The aim is to find the biaxial strain in the (100) plane that brings the density of SrCrO2 (P4/mmm) to 5.03 g/cm³ with a tolerance of 0.01 g/cm³. Calculations are carried out at the SevenNet-l3i5 level in SevenNet. Runs are available exclusively at -1, 0, +1 and +2 %, and no intermediate settings were examined.

An initial run at 0 % yields 4.96 g/cm³.

The result to date is too low. It is established that stretching a crystal usually lowers its density, so the search continues with -1 %, for which a value of 5.03 g/cm³ is obtained.

Agreement with 5.03 g/cm³ is thus achieved within the tolerance, concluding the search after two runs.